Which biaxial strain in the (001) plane gives FeNi (P4/mmm) the required volume per atom

The task is to find the biaxial strain in the (001) plane at which the volume per atom of FeNi (P4/mmm) reaches 11.08 Å³, within 0.02 Å³. PET-OMat-S calculations in UPET 0.3.1 provide the answer. We can run calculations only at -1, 0, +1 and +2 %.

Starting at 0 %, the result is 11.19 Å³.

The current result is too high, and stretching a crystal usually gives it more volume. The search therefore tries −1 % next and obtains 11.08 Å³. That result meets the tolerance, and the search ends after two runs.